# A search of crystals with the half-Heusler structure for a chosen maximum zone-centre phonon frequency without LO shift

The aim is to identify, among 16 crystals with the half-Heusler structure, a crystal with a maximum zone-centre phonon frequency without LO shift of 159.32 cm⁻¹ within 20.00 cm⁻¹, calculating the maximum zone-centre phonon frequency without LO shift of one candidate after another with PBEsol in Quantum ESPRESSO.

The table below lists the volume per atom for each candidate, taken from earlier calculations.

```
candidate  volume per atom (Å³)
HfPdGe                   18.670
ZrPtGe                   19.176
BaSrSn                   44.594
NbGaPt                   17.928
CsKTe                    50.751
ZrNiGe                   16.406
TiPtSn                   19.461
SrHF                     15.915
CaTlBi                   33.741
MnPtSb                   19.288
PbHF                     16.217
MgInSb                   28.706
MgPdSb                   20.497
TaIrSn                   19.501
NaZnN                    12.210
ScPtSb                   20.902
```

Earlier results for crystals with the half-Heusler structure point to a tendency for the maximum zone-centre phonon frequency without LO shift to be lower when the volume per atom is larger, and the search makes use of this.

The calculation for NaZnN, the first candidate, yields a maximum zone-centre phonon frequency without LO shift of 405.30 cm⁻¹.

As the result is too high, the search moves to a larger volume per atom and takes ScPtSb (20.902 Å³), which comes out at 228.47 cm⁻¹.

The value is too high, which points to a larger volume per atom. The next choice, MgInSb at 28.706 Å³, yields 146.79 cm⁻¹.

With this the result falls inside the tolerance, which identifies the crystal that was looked for.